We want the mean nearest-neighbour distance of NbWO4 (Cmmm) to be 2.0382 Å, within 0.0040 Å. The question is which biaxial strain in the (001) plane gives this. Calculations with PET-MAD-S 1.6 in UPET 0.3.1 answer it. A calculation is possible at 0, +1.5, +3 and +4.5 %, but at no other setting.

The first setting is 0 %. The value there is 1.9867 Å.

The value so far is too low. We know that stretching a crystal usually moves its atoms apart. So the next setting is +3 %, on the side this points to. It gives 2.0288 Å.

The direction was right. The step was too small. A run at +4.5 % gives 2.0506 Å.

The search ends without a match. The results for +3 % and +4.5 % lie on either side of 2.0382 Å. Both miss the tolerance. We report +3 %, which comes closest with 2.0288 Å. Drawing a straight line between the two results gives about +3.6 % for the target.